The aim is to find which of 9 crystals that contain bismuth has a volume per atom of 28.50 Å³, to within 0.40 Å³. The volume per atom is calculated for one candidate at a time with PBE+D3(BJ) in GPAW. The mean atomic mass of each candidate is already known and is listed below.

```
candidate  structure  mean atomic mass (u)
AlBiS3          P3m1                    66
Bi2Te2S          R3m                   141
VBi2SbI2       P-6m2                   141
Ga3BiAs2       I-4m2                    95
InBi2SbS6         Cm                    85
Bi5SbTe9          Cm                   154
BiSe2       P6_3/mmc                   122
AuBiH4          Cmmm                    68
Bi2Te3          C2/m                   160
```

For crystals that contain bismuth, previous results suggest that the volume per atom is mostly larger when the mean atomic mass is higher, and the candidates are chosen with this in mind. The first calculation, for Ga3BiAs2, gives a volume per atom of 25.89 Å³. Too low, so BiSe2 is chosen next for its higher mean atomic mass of 122 u. Its result is 26.78 Å³. The value is below the target. The next candidate has a higher mean atomic mass: VBi2SbI2, at 141 u, which gives 28.50 Å³. With this result the crystal sought has been found, and the search ends.